The question is which biaxial strain in the (100) plane brings the strain normal to the plane of AlGa3In2Sb6 (Pmm2) to 1.51 %, within 0.20 %. Calculations with PBEsol in VASP answer it. Runs are possible only at -2.4, -1.2, +1.2 and +2.4 %.

Run one is at -2.4 %. It gives 1.98 %. The value so far is too high. It is known that a crystal that is stretched in a plane usually gets thinner across it. This points to -1.2 %. The run there gave 0.94 %. Settings -2.4 % and -1.2 % are neighbours. Their results enclose 1.51 %. Neither is within the tolerance. The nearest result belongs to -2.4 %: 1.98 %. A linear estimate gives about -1.9 %.